For GaSb (wurtzite), the density should come to 5.737 g/cm³, within 0.020 g/cm³, and the task is to find the biaxial strain in the (10-10) plane that does this. Calculations are made with PBEsol in VASP. The calculations can be set up at -2, -1, 0, +1 and +2 %, and at no other settings.

The first run, at 0 %, gives 5.576 g/cm³. The value so far is too low. Since stretching a crystal usually lowers its density, the next run moves to -2 %, which gives 5.732 g/cm³. The result is within the tolerance, so no further runs are needed. The search took two runs in total.